At which share of S replaced by Se does the maximum zone-centre vibration frequency of PbSnS2 (Pmm2) come to 143.5 cm⁻¹, within 2.0 cm⁻¹? This is found out here by a series of calculations with PET-OMAD-S, carried out in UPET 0.3.1. It should be kept in mind that runs are possible at 0, 25, 50, 75 and 100 % and at no other settings.

First, the calculation is run at 50 %, giving 194.9 cm⁻¹.
This value is too high. From a single run it cannot be told in which direction to go, so a second run is made at 0 %. It gives 221.3 cm⁻¹.
The last step went in the wrong direction, so the next run is made on the other side, at 75 %. It gives 143.8 cm⁻¹.
The result is close enough to the target, 143.5 cm⁻¹, and no further runs are needed. In total, three runs were made.

For reference, every run made so far is given below, in order.

| share replaced (%) | max. vibration at Γ (cm⁻¹) |
|---|---|
| 50 | 194.9 |
| 0 | 221.3 |
| 75 | 143.8 |